**Change in volume per atom among antimony-doped crystals**

Which of 16 antimony-doped crystals has a change in volume per atom of 5.2 %, within 0.2 %? The change in volume per atom is calculated for one candidate at a time, with r2SCAN in GPAW. Earlier calculations give the distance to the site's neighbours of each candidate. The table lists them.

| candidate | crystal structure | defect | mean distance to neighbours (Å) |
|---|---|---|---|
| Ge4Te3Se | Pm | Sb-doped, cell of 32 atoms | 2.7486 |
| ZnCd2S3 | P3m1 | Sb-doped, cell of 24 atoms | 2.7236 |
| In5As4P | R3m | Sb-doped, cell of 30 atoms | 2.7710 |
| Si7Ge3 | Cm | Sb-doped, cell of 30 atoms | 2.5835 |
| SiGe2C3 | Cm | Sb-doped, cell of 36 atoms | 2.2043 |
| Au2Pb | cubic Laves | Sb-doped, cell of 24 atoms | 3.3658 |
| OsAs2 | Pnnm | Sb-doped, cell of 24 atoms | 2.5806 |
| LiHS | Pmc2_1 | Sb-doped, cell of 24 atoms | 1.6998 |
| SiGe6 | R-3m | Sb-doped, cell of 42 atoms | 2.6336 |
| Zn2Sn3O8 | P6_3mc | Sb-doped, cell of 26 atoms | 2.1757 |
| Hf2Sn2TeS7 | Cm | Sb-doped, cell of 24 atoms | 2.6170 |
| Si6GeC | R3 | Sb-doped, cell of 32 atoms | 2.4400 |
| YPtBi | half-Heusler | Sb-doped, cell of 24 atoms | 2.8385 |
| Ge | P6_3/mmc | Sb-doped, cell of 32 atoms | 2.6376 |
| ZrSnSe2S2 | Cc | Sb-doped, cell of 24 atoms | 2.6772 |
| SnSeS | C2 | Sb-doped, cell of 24 atoms | 2.7272 |

We choose by distance to the site's neighbours. For antimony-doped crystals, a larger distance to the site's neighbours has mostly gone with a smaller change in volume per atom. We begin with Sb-doped Ge and get 2.6 %. The value is too low. A smaller distance to the site's neighbours should help, so we try Sb-doped Zn2Sn3O8 (2.1757 Å). It gives 5.2 %. This is the crystal we were looking for.